The target was a volume per atom of 25.45 Å³, within 0.80 Å³, among 13 crystals of three elements. Calculations used SCAN in VASP, one candidate at a time. Each candidate's mean atomic mass was available in advance and is tabulated here.

```
candidate                  mean atomic mass (u)
FeCo2Ni (C2/m)                            58.10
GaAlN2 (P-4m2)                            31.18
LaLuF6 (P2/m)                             53.48
InTlBi2 (P4/mmm)                         184.29
In2TeS2 (C2)                              84.27
BaTiO3 (P4mm)                             46.64
BaPbO3 (cubic perovskite)                 78.51
Zr2CuSb3 (P-4m2)                         101.88
Hf3Ti4N7 (R-3m)                           58.93
TaNb2N3 (R32)                             68.13
MnFe2Si (Heusler)                         48.68
Si3GeSn2 (P3m1)                           65.72
Cs6Br4O (R-3c)                           103.01
```

The choice of candidates followed a trend seen in earlier results for crystals of three elements: where the mean atomic mass was higher, the volume per atom was mostly larger as well.

1. The first calculation, for Hf3Ti4N7, returned 10.30 Å³.
2. Since the value fell short of the target, Cs6Br4O was chosen for its higher mean atomic mass of 103.01 u. Its result was 42.96 Å³.
3. A straight line through the last two results put the target at a mean atomic mass of about 79.38 u. Of the remaining candidates, BaPbO3 came nearest (78.51 u) and gave 16.08 Å³.
4. A linear estimate from the last two results placed the target near a mean atomic mass of 87.05 u. The closest candidate left was In2TeS2, at 84.27 u, which gave 25.48 Å³.

It matched 25.45 Å³ within the tolerance, which identified it as the crystal looked for. The search took four runs.